To find the pressure at which Na2LiSc3S6 (P2/m) attains a lattice parameter c of 9.01 Å, within 0.03 Å, we performed a series of PBE calculations with VASP. Since runs are possible only at 0, 5, 10 and 20 GPa, the answer is restricted to these values.

The first calculation, at 0 GPa, gives 9.19 Å.

It is known that pressure usually shortens the lattice parameters. As the current result was too high, this pointed to 5 GPa as the next setting, and the run there gave 9.00 Å.

This value lies within the tolerance, so the search was complete after two runs.

An interpolation between the calculated points places the exact value of 9.01 Å at approximately 4.74 GPa.